Search among crystals of space group Pm that contain antimony for a target mean nearest-neighbour distance

Among 13 crystals of space group Pm that contain antimony, we looked for a mean nearest-neighbour distance of 2.73 Å to within 0.04 Å, calculating one candidate at a time with r2SCAN in VASP.

The mean atomic mass was already known for every candidate and is listed below.

| candidate | mean atomic mass (u) |
|---|---|
| Nb2VSbO10 | 37.0 |
| Y3Sc3FeSbP | 67.8 |
| InGeSnSb3Te8 | 120.9 |
| Sb2As2Te3Se3 | 101.3 |
| Al2In2SbAsP2 | 67.8 |
| B12Bi2SbAs3P6 | 45.0 |
| B2SbAs | 54.6 |
| Ga2SbP | 73.0 |
| In3Ag3BiSb | 124.9 |
| GaIn2Sb3 | 110.8 |
| Ga2In2Sb3As | 101.2 |
| Ga6Sb2AsP3 | 69.1 |
| Ga2B2SbAsN2 | 48.2 |

For crystals of space group Pm that contain antimony, earlier results indicated that the mean nearest-neighbour distance is mostly larger where the mean atomic mass is higher. The choice was guided by this.

1. First calculated was Ga2B2SbAsN2, with a mean nearest-neighbour distance of 1.82 Å.
2. The result fell short of the target, so we went to InGeSnSb3Te8, whose mean atomic mass of 120.9 u is higher. It gave 2.94 Å.
3. From a linear estimate through the last two results, the target lay near a mean atomic mass of 107.3 u. Of the candidates left, GaIn2Sb3 came closest with 110.8 u. It gave 2.74 Å.

So this was the crystal in question, found after three runs.